The lattice parameter a of SnS2 (CdI2 type) as a function of share of Sn replaced by Zr: locating a target value

We look for the share of Sn replaced by Zr that brings the lattice parameter a of SnS2 (CdI2 type) to 3.664 Å, allowing a tolerance of 0.001 Å. The calculations use PBE+D3(BJ) in GPAW 26.7.0. Calculations are available only at 0, 25, 50, 75 and 100 %, so the answer has to be one of these settings.

A first calculation at 50 % yields 3.658 Å.
The result lies below the target, and the direction is not yet known, so we add a run at 75 %. It gives 3.651 Å.
The linear estimate from the last two runs is about 29 %. The nearest setting we can use is 25 %, giving 3.662 Å.
The last step went the right way but not far enough, so we move on to 0 %. It gives 3.664 Å.
We have thus reached 3.664 Å within the tolerance, and the search finishes here.